**Pressure required for a given lattice parameter c of MgCu2SnS4 (P-3m1)**

The question is which pressure gives MgCu2SnS4 (P-3m1) a lattice parameter c of 14.0299 Å, allowing 0.0010 Å. It is settled by PBE calculations in VASP. Runs exist for 0, 2, 4 and 6 GPa only.

A first calculation at 0 GPa returns 14.0147 Å. Too low a value at the very first setting, which lies at one end of the range, leaves settings on one side only. Of these, 4 GPa is tried next and gives 14.0363 Å. The last two runs, joined by a straight line, point to roughly 2.8 GPa. 2 GPa is the closest setting available and yields 14.0297 Å. That result meets the target of 14.0299 Å within the tolerance, so no further runs are needed.